The aim here is to find which of 13 crystals that contain aluminium has a band gap of 1.070 eV within 0.100 eV, calculating the band gap with PBEsol in SIESTA for one candidate at a time.

The table below lists the mean nearest-neighbour distance of each candidate, as known from earlier calculations.

```
candidate,structure,mean nearest-neighbour distance (Å)
Al4GaInN6,P3m1,1.9203
AlCuSe2,I-42d,2.4214
AlWSe4,Cmmm,2.4873
Al2In2BiAs3,R3m,2.5808
Sc2AlGaO6,Cm,1.8670
Al3Mo4,P6/mmm,2.5566
AlIn3P4,P-43m,2.4575
ZrAlCuAg,P4mm,2.6677
TiVAl2,P4/mmm,2.7127
ScAl2N3,P3m1,1.9299
Zn2Al5,C2/m,2.7578
AlIn3P4,R3m,2.4857
AlGa2P3,P3m1,2.3726
```

The choice of candidates was guided by a trend seen earlier for crystals that contain aluminium: where the mean nearest-neighbour distance is larger, the band gap is mostly smaller.

Starting with TiVAl2, the calculation yields 0.000 eV. As the result falls short of the target, AlIn3P4 (P-43m), with a smaller mean nearest-neighbour distance of 2.4575 Å, is calculated next and gives 1.262 eV. A straight line through the last two results puts the target at a mean nearest-neighbour distance of about 2.4963 Å. Of the candidates left, AlWSe4 comes nearest, at 2.4873 Å, and it gives 0.000 eV. Being too low, the result leads to AlIn3P4 (R3m), a candidate with a smaller mean nearest-neighbour distance of 2.4857 Å. Its calculation gives 1.063 eV. This is the crystal the search was looking for, so no further candidates were examined.